## Finding a crystal of a chosen band gap among crystals of four elements

Among 12 crystals of four elements, one with a band gap of 3.284 eV, within 0.100 eV, is to be found. Candidates are calculated one at a time with HSE06@PBE in GPAW. A separate PBEsol relaxation preceded these calculations. For guidance, the already known mean atomic mass of every candidate is tabulated below.

<table>
<tr><th>candidate</th><th>mean atomic mass (u)</th></tr>
<tr><td>NaRePb2O6 (Fm-3m)</td><td>72</td></tr>
<tr><td>LaMg2TaO6 (C2/m)</td><td>46</td></tr>
<tr><td>Li2BiSbO6 (R3)</td><td>44</td></tr>
<tr><td>Cd5HgSe3S3 (Cm)</td><td>91</td></tr>
<tr><td>Zr2HfSi3N8 (Pm)</td><td>40</td></tr>
<tr><td>GaIn2BAs4 (I-4)</td><td>76</td></tr>
<tr><td>Zn4Te2SeS (Amm2)</td><td>78</td></tr>
<tr><td>Sr2HfPbO6 (Fm-3m)</td><td>66</td></tr>
<tr><td>Si2SnPbO8 (Imm2)</td><td>43</td></tr>
<tr><td>Al2In4SbP5 (Pm)</td><td>66</td></tr>
<tr><td>HfGeSn2As4 (Cm)</td><td>99</td></tr>
<tr><td>Cs2AgBiBr6 (Fm-3m)</td><td>106</td></tr>
</table>

Earlier results for crystals of four elements show that those with a higher mean atomic mass mostly have a smaller band gap. This was used to guide the choice.

First candidate: Al2In4SbP5. Result: 0.982 eV. To bring the result up, Zr2HfSi3N8 is calculated next, with a lower mean atomic mass of 40 u. It gives 3.205 eV. The crystal sought has been found.